## The hunt for a set density among crystals of space group R-3m

Which of 8 crystals of space group R-3m has a density of 5.1 g/cm³, within 0.1 g/cm³? Calculations with PET-OMat-S+D3(BJ) in UPET, one candidate at a time, can find out.

For every candidate, the mean atomic mass is known in advance, as follows.

```json
[
  {"candidate": "BiSb3Te6", "mean atomic mass (u)": 133.99},
  {"candidate": "Bi2Te3", "mean atomic mass (u)": 160.15},
  {"candidate": "Bi2S3", "mean atomic mass (u)": 102.83},
  {"candidate": "NaInSe2", "mean atomic mass (u)": 73.94},
  {"candidate": "Y2Sc3N5", "mean atomic mass (u)": 38.27},
  {"candidate": "NaBiS2", "mean atomic mass (u)": 74.02},
  {"candidate": "Bi2Se3", "mean atomic mass (u)": 130.97},
  {"candidate": "Sr2AsI", "mean atomic mass (u)": 94.27}
]
```

Guided by earlier results for crystals of space group R-3m, the search relies on the finding that those with a higher mean atomic mass mostly show a higher density. First up is Bi2S3, with a result of 6.7 g/cm³. Above the target, then. Next in line is Y2Sc3N5, chosen for its lower mean atomic mass of 38.27 u, and it gives 5.1 g/cm³. That matches the target of 5.1 g/cm³, so this crystal is the one sought.